Calculations with r2SCAN in GPAW were run one candidate at a time to find which of 11 crystals that contain tantalum had an effective hole mass of 1.1 mₑ, within 0.1 mₑ.

Earlier calculations had given the band gap for every candidate. The values were as follows.

| candidate | structure | band gap (eV) |
|---|---|---|
| TaAgN2 | R-3m | 1.19 |
| Ta2NbTl3B2O12 | Amm2 | 2.34 |
| Na2TaNbSe6 | R3 | 0.88 |
| LuScTa2O8 | P2 | 4.61 |
| LuYTa2O8 | P2 | 4.55 |
| TaNbAl2O8 | Pnc2 | 3.44 |
| LaTaO4 | Cmmm | 2.82 |
| SrLi2Ta2O7 | I4/mmm | 2.70 |
| TaCu3Se4 | P-43m | 1.78 |
| ScTaSn2O6 | Fm-3m | 2.21 |
| Sr2TaInO6 | Fm-3m | 4.90 |

Previous results for crystals that contain tantalum pointed to a larger effective hole mass in those with a larger band gap, and this served as the guide for the search.

The first candidate was TaNbAl2O8, whose effective hole mass came out at 1.5 mₑ. The result was above the target, and we moved to a smaller band gap with SrLi2Ta2O7 (2.70 eV), which gave 1.6 mₑ. With SrLi2Ta2O7, the result moved away from the target although the rule of thumb suggested otherwise, so the band gap was not the only factor at work. The search continued. Since the value was too high, the next candidate had a smaller band gap. This was TaCu3Se4, with a band gap of 1.78 eV, and it gave 0.6 mₑ. Drawing a straight line through the last two results gave a band gap of about 2.24 eV for the target. We chose ScTaSn2O6, whose band gap of 2.21 eV was nearest among those left, and obtained 0.4 mₑ. ScTaSn2O6 did not follow the rule of thumb, and its result ended further from the target. The band gap therefore did not fully decide the outcome, and we carried on. Because the last result was too low, Ta2NbTl3B2O12, with a larger band gap of 2.34 eV, was calculated next and gave 1.0 mₑ. That result matched 1.1 mₑ within the tolerance, so the search stopped after five runs.